**Exercise: screening films that contain selenium for a chosen electron affinity**

Using HSE06@PBE in GPAW 26.7.0, I calculate the electron affinity of 10 films that contain selenium one by one until one comes to 1.923 eV, within 0.080 eV. The crystal structures come from an earlier relaxation with PBEsol.

Earlier calculations give the band gap for each candidate, as listed here.

\begin{tabular}{lrrr}
\hline
candidate & crystal structure & film & band gap (eV) \\
\hline
Te8Se(100) & C2 & 3.7 Å & 1.6 \\
MgCdSe2(010) & Pmn2\_1 & 8.5 Å & 3.0 \\
MgCdSeS(11-20) & R3m & 8.3 Å & 3.0 \\
ZnSe(10-10) & wurtzite & 13.8 Å & 2.6 \\
Bi2Se3(100) & Pnma & 17.5 Å & 1.5 \\
Ge4TeSeS2(010) & Cm & 9.9 Å & 1.1 \\
Ge4Te2SeS(010) & Cm & 6.0 Å & 1.0 \\
KNaSe(110) & half-Heusler & 5.2 Å & 2.8 \\
CaSe(001) & rock salt & 5.9 Å & 3.6 \\
Mg3Se2S(100) & I-4m2 & 6.2 Å & 3.6 \\
\hline
\end{tabular}

For films that contain selenium, a larger band gap has mostly gone with a smaller electron affinity in earlier results, and this guides my choice. I start with Bi2Se3(100). The calculation gives 4.108 eV. Since the value is too high, I move to CaSe(001), whose band gap is larger at 3.6 eV. The result is 1.913 eV. With this result I have found the crystal I was looking for.